The task is to pick out, among 14 films with (11-20) faces that contain phosphorus, one with an electron affinity of 4.27 eV, within 0.08 eV. Each candidate is calculated in turn with PBE in VASP.

Each candidate's band gap has been calculated before, and those values are collected below.

\begin{tabular}{lrrr}
\hline
candidate & crystal structure & film & band gap (eV) \\
\hline
Al2Ga3As4P(11-20) & R3m & 4.0 Å & 1.8 \\
Al5As2P3(11-20) & R3m & 7.9 Å & 1.3 \\
AlGaIn2P4(11-20) & P3m1 & 8.1 Å & 1.8 \\
BaMg2P2(11-20) & P-3m1 & 8.8 Å & 1.5 \\
In2AsP(11-20) & R3m & 8.6 Å & 1.0 \\
Ga3AsPN(11-20) & P3m1 & 7.5 Å & 1.0 \\
La2ZnP2Te(11-20) & P-6m2 & 4.6 Å & 1.2 \\
K2Pb2SbP(11-20) & P3m1 & 4.4 Å & 0.8 \\
AlIn2As2P(11-20) & P3m1 & 8.4 Å & 1.2 \\
Al3GaAs3P(11-20) & R3m & 6.0 Å & 0.4 \\
Al4Sb2AsP(11-20) & R3m & 8.4 Å & 0.9 \\
AlIn4As4P(11-20) & R3m & 4.3 Å & 1.7 \\
In4AsP2N(11-20) & R3m & 6.1 Å & 0.5 \\
GaP(11-20) & R-3m & 5.8 Å & 0.2 \\
\hline
\end{tabular}

Earlier results for films with (11-20) faces that contain phosphorus offer a useful guide: among them, a larger band gap mostly goes with a smaller electron affinity. That pattern shapes the choice of which candidate to try. For Al2Ga3As4P(11-20), the first crystal tried, the result is 3.66 eV. The result falls short, which calls for a crystal with a smaller band gap. The choice falls on Al5As2P3(11-20), at 1.3 eV, and the calculation gives 4.29 eV. That is within the tolerance, so this crystal is the one the search was looking for, found after two runs.